Strain along [001] under uniaxial stress and the band gap of Ba2ZrPbO6 (P4/mmm): locating a target value

We want the band gap of Ba2ZrPbO6 (P4/mmm) to be 0.775 eV, within 0.030 eV. The question is which strain along [001] under uniaxial stress gives this. Calculations with PBEsol in GPAW 26.7.0 answer it. A calculation is possible at -3, -1.5, 0, +1.5 and +3 %, but at no other setting.

The first setting is 0 %. The value there is 0.619 eV. This is too low. One run does not show which way to go. So a second run is made at −3 %. It gives 0.954 eV. A straight line through the last two runs reaches the target at about −1.4 %. The nearest setting available is −1.5 %. It gives 0.781 eV. With 0.781 eV, the run at −1.5 % meets the target. The search is over after three runs.

All runs so far are collected in the following table, in order.

| strain (%) | band gap (eV) |
|---|---|
| 0 | 0.619 |
| −3 | 0.954 |
| −1.5 | 0.781 |